# Selecting among crystals of three elements by minimum direct gap

This memo describes a search among 13 crystals of three elements for a crystal whose minimum direct gap is 1.66 eV, within 0.09 eV. Each candidate is calculated in turn with PBE+D3(BJ) in GPAW. The structures used here come from an earlier relaxation with r2SCAN. The following table gives the mean atomic mass of every candidate. These values are known beforehand.

```
candidate	structure	mean atomic mass (u)
Ag3PbP7	P2_1/m	68.0
LiAuCl2	R-3m	68.7
Ag3PS4	Pmn2_1	60.4
Cd5PbS6	Cm	80.1
KInS2	R-3m	54.5
Cu3AgCl4	P-43m	55.0
KAgBr2	P-3m1	76.7
GeTe2O6	P2_1/c	47.1
MgSiO3	Cm	20.1
Cu3AgI4	P-43m	100.8
Na4SeS	P4/mmm	33.8
Cd2TeSe	R3m	107.8
BSbO4	P3_121	32.8
```

Since earlier results for crystals of three elements mostly pair a higher mean atomic mass with a smaller minimum direct gap, the mean atomic mass of each candidate serves as a guide to its minimum direct gap.

The first candidate is BSbO4, and its minimum direct gap comes out at 2.62 eV. This is too high, so the next candidate has a higher mean atomic mass: KInS2, whose mean atomic mass is 54.5 u. It gives 2.14 eV. A linear estimate puts the target at a mean atomic mass of about 76.2 u. Of the remaining crystals, KAgBr2 comes closest with 76.7 u, and its calculation gives 2.18 eV. For KAgBr2, the value moved away from the target rather than toward it. The mean atomic mass is therefore not all that counts, and the search goes on. Since the value is too high, the next choice is Cd5PbS6, with a higher mean atomic mass of 80.1 u. The result is 1.66 eV. The result lies within the tolerance, which makes this the crystal the search set out to find.